The question here is at which biaxial strain in the (110) plane the volume per atom of Pb5Te2SeS2 (I4mm) reaches 31.87 Å³, within 0.09 Å³. Calculations with r2SCAN in VASP 6.6.1 answer it. Since the calculations can only be done at 0, +0.8, +1.6 and +2.4 %, the question really comes down to which of these settings gets closest.

I started at +1.6 %, which gives 32.11 Å³. The current result is too high, and stretching a crystal usually gives it more volume. Putting those two together, the next setting to try was +0.8 %. It gave 31.67 Å³. Neither +0.8 % nor +1.6 % gives a value within the tolerance, although the target of 31.87 Å³ lies between their results and they are adjacent settings. The closest is +0.8 %, with 31.67 Å³. A linear estimate places the target at about +1.16 %.